A search over pressure for a given lattice parameter a in AlPt (P2_13)

To see at which pressure AlPt (P2_13) attains a lattice parameter a of 4.8439 Å, within 0.0050 Å, we run a sequence of calculations with SevenNet-l3i5 in SevenNet 0.13.0. It is worth stating the constraint explicitly: the only settings available for runs are 0, 3, 6, 9 and 12 GPa.

At 0 GPa, the starting point, the result is 4.9180 Å. The value so far is too high. Since pressure usually shortens the lattice parameters, the next setting should lie on the side this indicates, and so we take 3 GPa, which gives 4.8922 Å. If we draw a straight line through the last two points, it meets the target near 8.6 GPa. We take 9 GPa, the closest setting we have, and obtain 4.8463 Å. That lies within the tolerance of the target, so the search ends here.

For reference, all of these runs are collected here in the order they were carried out.

```
pressure (GPa),a (Å)
0,4.9180
3,4.8922
9,4.8463
```